We look for the strain along [001] under uniaxial stress that brings the band gap of InAlSb2 (P-4m2) to 0.87 eV, allowing a deviation of 0.01 eV. Each run uses SCAN in VASP 6.6.1. These calculations use structures that had already been relaxed with LDA. Keep in mind that the crystal can be computed at -0.75, 0, +0.75 and +1.5 % only.

A first run is made at 0 %, and it gives 0.84 eV.

Since the result is too low and one point alone does not give a direction, a second run follows at -0.75 %. The result is 0.87 eV.

So -0.75 % is the setting we were looking for: it gives 0.87 eV, which meets the target, and it took two runs to get there.